Which of 13 crystals that contain palladium has a net spin moment per atom of 0.850 μB, to within 0.040 μB? The net spin moment per atom is calculated with PW91 in SIESTA, one candidate at a time. It should be borne in mind that the atomic positions and cell shapes come from a prior relaxation with PBEsol. Earlier calculations have provided the density of states near the Fermi level for every candidate. These are collected in the following table.

```
candidate    structure  DOS within 0.2 eV of the Fermi level (states/eV per atom)
Fe2PdPt           Pmmm                                                       0.64
NiPd              R-3m                                                       1.54
Co3Pd             Pmmm                                                       0.99
Fe2CoNi4Pd        Pmmm                                                       0.60
CoNi6Pd         P4/mmm                                                       1.31
Ni3Pd             Cmmm                                                       1.61
MnPdTe2          P-3m1                                                       0.47
MnFeNiPd          P4mm                                                       0.65
FePd3       Cu3Au type                                                       0.72
FeCoNiPd          Pmmm                                                       0.72
Fe2Co3Pd3         R-3m                                                       0.96
Co6Pd             C2/m                                                       1.02
CoPdPt            P3m1                                                       1.04
```

Previous results for crystals that contain palladium suggest that a higher density of states near the Fermi level generally accompanies a smaller net spin moment per atom. The choice of candidate is guided by this.

We begin with Co3Pd, and its net spin moment per atom is found to be 1.389 μB. To bring the value down, we move to CoNi6Pd, whose density of states near the Fermi level of 1.31 states/eV per atom is higher. Its result is 0.744 μB. The target has not been reached, and so the next choice is CoPdPt, with a lower density of states near the Fermi level (1.04 states/eV per atom). This gives 0.855 μB. This is the crystal that meets the target of 0.850 μB, and we stop after three runs.